Dependence of the band gap of RbCl (CsCl type) on biaxial strain in the (110) plane

We sought the biaxial strain in the (110) plane at which the band gap of RbCl (CsCl type) reaches 6.48 eV, within 0.01 eV, using HSE06@PBE calculations in GPAW. The crystal structures had been relaxed beforehand with a different method, PBEsol. No setting other than -2.4, -1.2, 0, +1.2 and +2.4 % is accessible to the calculations.

The starting point was 0 %, which gave 6.44 eV. The value was too low, but one run cannot show the direction. We therefore ran a second calculation at −2.4 % and obtained 6.52 eV. From the last two runs, a linear estimate puts the target at about −1.2 %. The run at the nearest setting, −1.2 %, yielded 6.48 eV. This meets the tolerance. In total, the search required three runs.